Target: mean nearest-neighbour distance of AgF (CsCl type) equal to 2.4293 Å, within 0.0200 Å. The share of Ag replaced by Li needed is found from PBEsol calculations in VASP. Runs are possible only at the following settings: 0, 50, 75 and 100 %.

At 0 %, 2.5572 Å is obtained.

With the first value too high and the first setting already at the edge of the range, all remaining candidates lie on one side. The run at 50 % followed, giving 2.4622 Å.

The last two runs, joined by a straight line, put the target near 67 %. At 75 %, the nearest available setting, 2.3699 Å is obtained.

No available setting reaches 2.4293 Å within the tolerance. The target falls between the results at 50 % and 75 %, two neighbouring settings. Of these, 50 % is closer, with 2.4622 Å. A linear estimate between the two results places the target at about 59 %.